Finding a crystal with a target band gap among crystals with the rutile structure

We want to find which of 10 crystals with the rutile structure has a band gap of 4.609 eV, within 0.200 eV. We calculate the band gap for one candidate at a time with GLLB-SC in GPAW. For the geometry, we rely on a prior relaxation with PBE.

Before the search, we collect the known mean atomic mass of every candidate in a table.

```
candidate  mean atomic mass (u)
MgH2                       8.77
HfO2                      70.16
CdF2                      50.14
SnF2                      52.24
CaCl2                     36.99
PbBr2                    122.34
MgF2                      20.77
SnO2                      50.24
PbCl2                     92.70
ZnF2                      34.46
```

The choice follows a trend from earlier results. In crystals with the rutile structure, the band gap is mostly smaller when the mean atomic mass is higher.

1. The first candidate is HfO2, and its band gap is 6.891 eV.
2. With the result above the target, we turn to a higher mean atomic mass. The candidate PbCl2 has a mean atomic mass of 92.70 u and gives 5.274 eV.
3. This is above the target, so we pick a crystal with a higher mean atomic mass next: PbBr2, with a mean atomic mass of 122.34 u. It gives 4.419 eV.

This matches 4.609 eV within the tolerance, so the search ends here after three runs.